For TaNbAl6 (C2/m), we look for the pressure that gives a lattice parameter b of 3.7610 Å, to within 0.0030 Å. Each run is a PBEsol calculation in Quantum ESPRESSO. Only the settings 0, 2, 4 and 8 GPa are open to calculation, and no values in between can be tried.

We begin at 0 GPa and obtain 3.8254 Å. So far the value is too high. Physics gives a clear hint here: pressure usually shortens the lattice parameters. Following that hint, we move to 2 GPa and obtain 3.8081 Å. A linear estimate from the last two runs puts the target near 7.4 GPa. The nearest setting we can use is 8 GPa, and it gives 3.7606 Å. This is within the tolerance, and the search ends here after three runs.